Identification of a crystal with a prescribed band gap among crystals that contain magnesium

Calculations with PBE0 in VASP 6.6.1 are performed on one candidate at a time to find which of 14 crystals that contain magnesium has a band gap of 3.244 eV, within 0.200 eV. Prior to these calculations, the structures were relaxed with PBE.

Each candidate's mean atomic mass, already known, is given in the table below.

| candidate | structure | mean atomic mass (u) |
|---|---|---|
| MgZn2Se3 | P3m1 | 65.3 |
| CaMgZnN2 | P2/c | 31.6 |
| MgMnTe2 | P-4m2 | 83.6 |
| Li2MgSiS4 | Pmn2_1 | 24.3 |
| Ba3MgP2O | P4/mmm | 73.5 |
| MgHgSe2 | P-4m2 | 95.7 |
| YMg2PO6 | Cc | 26.4 |
| Mg8Si3Ge | Pm-3m | 29.3 |
| Mg2ZnPbTe4 | R3m | 103.9 |
| Y4MgZnSe8 | F-43m | 76.9 |
| Mg5ZnO6 | C2/m | 23.6 |
| YMg2NbO6 | Cc | 32.6 |
| MgZnW2O8 | P2 | 48.8 |
| Mg2TaAlO6 | P4/mmm | 35.3 |

Earlier results for crystals that contain magnesium show that those with a higher mean atomic mass mostly have a smaller band gap. This trend was used to guide the choice of candidates. The first crystal examined is Mg2ZnPbTe4, and its band gap is 2.427 eV. The value is too low, and MgHgSe2, having a lower mean atomic mass of 95.7 u, is therefore examined. It gives 2.055 eV. For MgHgSe2, the result departs from the target rather than approaching it, which shows that the mean atomic mass does not fully determine the outcome. The search proceeds. To raise the result, a crystal with a lower mean atomic mass is selected: Ba3MgP2O (73.5 u). Its calculation yields 1.837 eV. The value for Ba3MgP2O does not follow the rule of thumb and lies further from the target. Other factors besides the mean atomic mass must therefore play a role, and the search goes on. To raise the result, a crystal with a lower mean atomic mass is selected: MgZnW2O8 (48.8 u). Its calculation yields 5.287 eV. The last two results, joined by a straight line, indicate a mean atomic mass of approximately 63.4 u. The candidate closest to this, MgZn2Se3 (65.3 u), gives 3.173 eV. This crystal is therefore the one that was sought, and the search was concluded after five runs.